At which pressure does the volume per atom of GaPO4 (P3_121) come to 11.3 Å³, within 0.1 Å³? This is determined from LDA calculations carried out in VASP 6.6.1. The set of settings at which runs are possible is limited to 0, 4, 8 and 16 GPa.

A first calculation at 0 GPa gives 12.3 Å³. The current value is too high. It is known that pressure lowers the volume per atom. The search therefore moves to 8 GPa, which yields 10.6 Å³. A straight line through the last two runs reaches the target at about 4.7 GPa. The nearest available setting, 4 GPa, gives 11.3 Å³. This value meets the target of 11.3 Å³ within the tolerance, and no further run is needed.